Task: find the biaxial strain in the (100) plane at which the in-plane stress of Ni2Pt2Si3Ge (Pm) reaches -4.3 GPa, within 0.4 GPa. Calculations with PBE in VASP answer this. Runs are possible only at -1.6, -0.8, +0.8 and +1.6 %.

The search begins at +1.6 %, with a result of 3.3 GPa. The value is too high. Since more stretching needs more tensile stress, the next run uses +0.8 %, which gives 1.9 GPa. Not far enough yet. A run further on, at -1.6 %, gives -4.2 GPa. That meets the target within the tolerance. The search stops here after three runs.